We sought the pressure at which the lattice parameter a of In2SbP (P3m1) reaches 4.2686 Å, within 0.0050 Å, using LDA calculations in Quantum ESPRESSO. Within this study, runs can be made at 0, 1, 2, 3 and 4 GPa and at no other setting.

Our initial setting of 0 GPa gives 4.3194 Å. At this stage the result was too high. It is known that pressure usually shortens the lattice parameters, so 1 GPa was chosen next, giving 4.2932 Å.

The linear estimate from the last two runs is about 1.9 GPa. Choosing the nearest setting, 2 GPa, gives 4.2689 Å. This lies within the tolerance, and the search for 4.2686 Å ended after three runs.